For 10 crystals that contain magnesium, the question is which one reaches a minimum direct gap of 5.95 eV within 0.10 eV. One candidate after another is calculated with TASK, using GPAW. Structural relaxation preceded the calculations and was carried out with r2SCAN. The mean atomic mass is already known for every candidate and is listed below.

| candidate | mean atomic mass (u) |
|---|---|
| MgTe (wurtzite) | 76 |
| MgTe (rock salt) | 76 |
| NaMgSb (P4/nmm) | 56 |
| MgHgSn2As4 (I-4) | 95 |
| MgTe (P4_2/mnm) | 76 |
| MgSb2O6 (P4_2/mnm) | 40 |
| RbMgSb (P4/nmm) | 77 |
| MgSe (P4_2/mnm) | 52 |
| MgS (P4_2/mnm) | 28 |
| MgO (P4_2/mnm) | 20 |

Guided by earlier results for crystals that contain magnesium, in which a higher mean atomic mass mostly came with a smaller minimum direct gap, the search picks its candidates accordingly.

Calculation begins with NaMgSb, which gives 2.48 eV.

Too low a result leads to MgO, a candidate with a lower mean atomic mass (20 u). The calculation gives 5.92 eV.

That crystal meets the target of 5.95 eV, and the search stops here.